Among 12 crystals of 5 elements, we look for a mean nearest-neighbour distance of 1.865 Å. Anything within 0.030 Å will do. The mean nearest-neighbour distance comes from SCAN calculations in VASP 6.6.1, done for one candidate after another. To guide the choice, we use the mean atomic mass. It is known for all candidates, as listed below.

| candidate | structure | mean atomic mass (u) |
|---|---|---|
| KPTeH2O3 | Cm | 30.96 |
| ZrHfTiGeO8 | I-4 | 43.18 |
| Ti2Al2Cu2PdPt | P-4m2 | 72.29 |
| ZrAlAg2BO6 | R3m | 40.07 |
| YScAlInO6 | R3 | 37.17 |
| Al3Ga2InP5N | Cm | 42.01 |
| BaSrHfNbO6 | F-43m | 59.23 |
| Si2Ge3SnPbC | Pmm2 | 76.50 |
| MgHfZnSnO6 | R3 | 48.29 |
| RbZn2BO3F2 | R32 | 34.78 |
| CaMgSnPBr3 | Pmmm | 64.83 |
| Al3Ga2InP2N4 | Cm | 37.77 |

We can use a trend seen in crystals of 5 elements. Those with a higher mean atomic mass mostly have a larger mean nearest-neighbour distance.

First up: KPTeH2O3. We get a mean nearest-neighbour distance of 1.555 Å.

To bring the value up, the next candidate has a higher mean atomic mass: ZrHfTiGeO8 (43.18 u). The result is 1.871 Å.

This crystal is the one we were looking for.